To establish the biaxial strain in the (001) plane that gives Si3Ge4Sn3 (Cm) a mean nearest-neighbour distance of 2.4787 Å (tolerance 0.0020 Å), a series of MACE-MPA-0 calculations was performed with MACE. Runs are available at -3, -2, -1 and 0 % and at no other settings.

We began at -3 %, which yielded 2.4667 Å. The next setting, -1 %, was selected on physical grounds: the value so far was too low, and stretching a crystal usually moves its atoms apart. This run gave 2.4831 Å. A linear estimate based on the last two runs places the target near -1.5 %. We therefore calculated at -2 %, the closest available setting, and obtained 2.4746 Å. No setting met the tolerance. The target of 2.4787 Å lies between the results for -2 % and -1 %, which are neighbouring settings, but neither result is close enough. The nearer of the two is -2 %, with 2.4746 Å, and linear interpolation between them places the target at about -1.5 %.

The following table gathers every run mentioned in this section, arranged in the order in which each was made.

| strain (%) | mean nearest-neighbour distance (Å) |
|---|---|
| -3 | 2.4667 |
| -1 | 2.4831 |
| -2 | 2.4746 |